Calculations with rev-vdW-DF2 in VASP 6.6.1 are used to find, among 13 crystals of three elements, one whose maximum zone-centre phonon frequency without LO shift equals 220 cm⁻¹ within 40 cm⁻¹. One candidate is calculated at a time.

Values of volume per atom from earlier calculations are available for all candidates and are shown here.

```
candidate  structure  volume per atom (Å³)
WSeS          P6_3mc                  19.2
FeCoTe2        P-4m2                  21.3
PbTiO3          P4mm                  12.8
In2Ge2O5       P-3m1                  13.6
GePbBr6         P312                  34.5
AlB2N3          R-3c                  10.3
Al2TeSe       P6_3mc                  28.2
GeSnS2          P4mm                  23.2
MgSnS2          P4mm                  24.4
MgTiO3          P4mm                  12.5
AlB2N3      P6_3/mcm                  11.0
Al2PN           Amm2                  15.2
MgSnSe2         P4mm                  27.3
```

Among crystals of three elements, a larger volume per atom has mostly gone with a lower maximum zone-centre phonon frequency without LO shift in earlier results, and the search uses this as a guide. The first calculation, for Al2TeSe, yields 435 cm⁻¹. To bring the result down, a crystal with a larger volume per atom is chosen, namely GePbBr6 at 34.5 Å³, and it yields 205 cm⁻¹. The search therefore ends with this crystal, having required two runs in total.